For SiGe2Sn (I-42d), we search for the thickness of a hydrogen-capped film with (110) faces at which the band gap equals 1.932 eV within 0.050 eV. All runs use HSE06@PBE in GPAW 26.7.0. The structures come from a prior relaxation with PBEsol. The set of possible settings consists of 4.1, 6.2, 8.2 and 10.3 Å and nothing in between.

A first run at 4.1 Å returns 2.535 eV. The run at the extreme setting returns a value above the target. This leaves settings on one side only, and the next candidate there is 8.2 Å. It yields 1.701 eV. The runs at 4.1 Å and 8.2 Å bracket the target. We try 6.2 Å in between and obtain 1.955 eV. That is close enough to the target 1.932 eV, and the search ends. It takes three runs in total.